We search 14 crystals that contain lithium for a band gap of 4.9 eV within 0.2 eV, computing one candidate at a time with HSE06 in VASP. A separate PBE+D3(BJ) relaxation fixed the crystal structures before this step. The mean atomic mass is known for all candidates and appears in the following table.

<table>
<tr><th>candidate</th><th>structure</th><th>mean atomic mass (u)</th></tr>
<tr><td>LiBiO2</td><td>P4mm</td><td>62.0</td></tr>
<tr><td>Li2As3</td><td>C2/m</td><td>47.7</td></tr>
<tr><td>LiInPCl</td><td>R3m</td><td>47.0</td></tr>
<tr><td>LiInBi4Sb4Te14</td><td>P2/m</td><td>134.6</td></tr>
<tr><td>Li2Ga2TeSe3</td><td>P3m1</td><td>64.7</td></tr>
<tr><td>KLiH2O2</td><td>C2</td><td>13.3</td></tr>
<tr><td>LiGaS2</td><td>P-4m2</td><td>35.2</td></tr>
<tr><td>Li2N3</td><td>C2/m</td><td>11.2</td></tr>
<tr><td>LiAlS2</td><td>P-4m2</td><td>24.5</td></tr>
<tr><td>LiLaBr4</td><td>R-3m</td><td>77.6</td></tr>
<tr><td>LiAlBr2Cl2</td><td>Cm</td><td>44.1</td></tr>
<tr><td>NaLiH8C6N6O8</td><td>P1</td><td>10.7</td></tr>
<tr><td>LiInBiSb7Te14</td><td>Pm</td><td>123.7</td></tr>
<tr><td>Li3Al2GaS6</td><td>C2</td><td>28.1</td></tr>
</table>

We pick candidates with a simple rule that holds for crystals that contain lithium: a higher mean atomic mass usually comes with a smaller band gap.

First you compute LiLaBr4 and get 3.2 eV. That is too low, so the next candidate has a lower mean atomic mass: LiAlBr2Cl2, with 44.1 u. It gives 4.5 eV. A linear estimate from the last two results points to a mean atomic mass near 33.8 u. The closest remaining candidate is LiGaS2 (35.2 u), which yields 2.5 eV. The result for LiGaS2 moves away from the target, against the rule of thumb, so the mean atomic mass is not all that counts. The search continues. Since the value falls short of the target, NaLiH8C6N6O8 comes next, with a lower mean atomic mass of 10.7 u. It gives 6.0 eV. A straight line through the last two results puts the target at a mean atomic mass of about 18.4 u. Of the candidates left, KLiH2O2 comes nearest with 13.3 u, and it gives 5.0 eV. That matches the target of 4.9 eV, and the search ends after five runs.